**Selecting the biaxial strain in the (0001) plane for a given band gap in Ge3N4 (P6_3/m)**

This section seeks the biaxial strain in the (0001) plane for which Ge3N4 (P6_3/m) attains a band gap of 2.40 eV, allowing a deviation of 0.02 eV. The band gap is calculated with PBE using GPAW. The crystal structures used in these calculations had previously been relaxed with PBEsol. Runs were possible at -3.6, -2.4, -1.2 and 0 % only, and the discussion below is confined to these settings.

The search begins at 0 %, where the result is 2.18 eV. The value obtained at the extreme setting used first is too low. This leaves only the settings on one side to be examined, beginning with −2.4 %, for which the calculation gives 2.51 eV.

The straight line defined by the last two results crosses the target at roughly −1.6 %. The run at −1.2 %, the nearest setting, gives 2.39 eV. The result agrees with the target of 2.40 eV to within the tolerance, so no further runs are required.